At which biaxial strain in the (100) plane does the density of Mg2ZnCdO4 (P4/mmm) reach 5.535 g/cm³, within 0.004 g/cm³? Calculations with PBE in VASP 6.6.1 answer the question. Calculations are available only at -1.5, -1, -0.5 and 0 %.

A first run at 0 % yields 5.453 g/cm³. So far the value is too low. It is known that stretching a crystal usually lowers its density, and this points to -0.5 % as the next setting. The calculation there gives 5.481 g/cm³. A straight line through the last two runs reaches the target at about -1.46 %. The nearest available setting is -1.5 %, which gives 5.537 g/cm³. The result is within the tolerance, and with that the search is complete after three runs.